Finding the biaxial strain in the (110) plane at which In2CdO4 (spinel) reaches a target mean nearest-neighbour distance

At which biaxial strain in the (110) plane does the mean nearest-neighbour distance of In2CdO4 (spinel) come to 2.2290 Å, within 0.0008 Å? This was determined from PET-OMat-S calculations in UPET. Only the settings 0, +0.75, +1.5 and +2.25 % are accessible in the present set of runs.

The first run, at 0 %, gives 2.2195 Å.
At this stage the result was too low. It is known that stretching a crystal usually moves its atoms apart, so +1.5 % was chosen next, giving 2.2266 Å.
The linear estimate from the last two runs is about +2.01 %. Choosing the nearest setting, +2.25 %, gives 2.2304 Å.
Between the adjacent settings +1.5 % and +2.25 % the result passes through the target of 2.2290 Å, yet neither falls within the tolerance. +2.25 % gives the nearest value, 2.2304 Å. Interpolating linearly, the target would be met at about +1.97 %.